Goal: the biaxial strain in the (0001) plane at which the mean nearest-neighbour distance of Si4GeSnC4 (R3m) reaches 1.975 Å, within 0.001 Å. Calculations with PBE in VASP 6.6.1 answer this. The available settings are limited to -0.8, 0, +0.8 and +1.6 %.

The first run, at 0 %, gives 1.968 Å.

It is known that stretching a crystal usually moves its atoms apart. With the value too low, the next setting is +1.6 %, and it gives 1.975 Å. The target, 1.975 Å, is met within tolerance. Search complete.